We want a crystal with an effective electron mass of 0.102 mₑ, within 0.008 mₑ, from a list of 11 crystals of space group P3m1. Method: PBE, program: unnamed code, one candidate per run. For a start, here is the minimum direct gap of each candidate from earlier calculations.

| candidate | minimum direct gap (eV) |
|---|---|
| GaInB2N4 | 0.9 |
| MgS | 3.4 |
| HgPbS2 | 0.8 |
| Mg2Pb2TeSe3 | 1.8 |
| MgCd2O3 | 0.3 |
| AlBSbP | 1.1 |
| Al2InSbP2 | 0.4 |
| AlBPN | 1.3 |
| Mg2Cd4TeS5 | 0.4 |
| InBN2 | 0.3 |
| YScAlN3 | 1.5 |

Among crystals of space group P3m1, a larger minimum direct gap mostly goes with a larger effective electron mass in earlier results. We use that to guide the choice.

1. We started with AlBPN. Its effective electron mass comes out at 0.274 mₑ.
2. Since the value exceeds the target, the next candidate is MgCd2O3, whose minimum direct gap is smaller at 0.3 eV. Its result is 0.108 mₑ.

This is the crystal we were looking for, found after two runs.